### Finding the biaxial strain in the (001) plane that gives CoNiPdRu (Pmmm) a chosen net spin moment per atom

The target is a net spin moment per atom of 1.087 μB for CoNiPdRu (Pmmm), within 0.007 μB, and the variable to adjust is the biaxial strain in the (001) plane. Each run was a calculation with PBEsol in SIESTA 5.4.2. Prior to the calculations reported here, each structure was relaxed with PBE. For this part of the report, the only settings that could be modelled were -3, -1.5, 0, +1.5 and +3 %.

At 0 %, the first calculation gives 1.030 μB. Since this is too low and a single run gives no direction, a second run followed at −1.5 %, giving 0.987 μB. A linear estimate based on the last two runs gives about +2.0 %. The nearest available setting is +1.5 %, and there the result is 1.063 μB. A straight line through the last two runs reaches the target at about +2.4 %. The nearest available setting is +3 %, which gives 1.085 μB. The result is within the tolerance of the target, so the search finished after four runs.